## Searching films that contain zinc for a target surface energy

The question here is which of 14 films that contain zinc has a surface energy of 0.926 J/m², within 0.020 J/m². The surface energy is calculated with Stillinger-Weber in LAMMPS 22 Jul 2025, one candidate at a time. The table below lists the mean nearest-neighbour distance of each candidate, taken from earlier calculations.

```
candidate             crystal structure    film  mean nearest-neighbour distance (Å)
ZnS(10-10)                     wurtzite   9.8 Å                                2.339
Zn3Cd3TeSe3S2(10-10)               P31m  12.6 Å                                2.464
Zn4CdSe5(100)                     I-4m2   8.2 Å                                2.469
Zn3Se2S(100)                     Cmc2_1  11.7 Å                                2.392
Zn5Se2S3(11-20)                     R3m   7.7 Å                                2.369
Zn4SeS3(11-20)                     P3m1   9.6 Å                                2.356
ZnHg2SeS2(11-20)                   P3m1  10.4 Å                                2.469
Zn5TeSe2S2(100)                   I-4m2   8.1 Å                                2.424
Zn4CdS5(100)                      I-4m2   7.8 Å                                2.357
ZnCd2SeS2(010)                     Imm2   6.1 Å                                2.437
Zn4CdTeSe4(11-20)                   R3m   8.2 Å                                2.495
Zn4HgS5(11-20)                      R3m   7.7 Å                                2.358
ZnTe(10-10)                    wurtzite  11.3 Å                                2.642
Zn5Te2Se3(100)                     Imm2   8.2 Å                                2.496
```

We rely on a trend seen in earlier results for films that contain zinc. Those with a larger mean nearest-neighbour distance mostly have a lower surface energy.

For the first candidate, ZnTe(10-10), the surface energy comes out as 0.623 J/m². Since the value falls short of the target, Zn4CdSe5(100) was taken next because of its smaller mean nearest-neighbour distance of 2.469 Å. The result is 0.902 J/m². From a linear estimate based on the last two results, the target should lie at a mean nearest-neighbour distance of roughly 2.454 Å. We take Zn3Cd3TeSe3S2(10-10), whose mean nearest-neighbour distance of 2.464 Å is nearest, and get 0.862 J/m². The result for Zn3Cd3TeSe3S2(10-10) moved away from the target, against the rule of thumb, so the mean nearest-neighbour distance is not all that counts. The search continues. Since the value falls short of the target, Zn5TeSe2S2(100) was taken next because of its smaller mean nearest-neighbour distance of 2.424 Å. The result is 0.938 J/m². This is the crystal we were looking for, and the search ends here.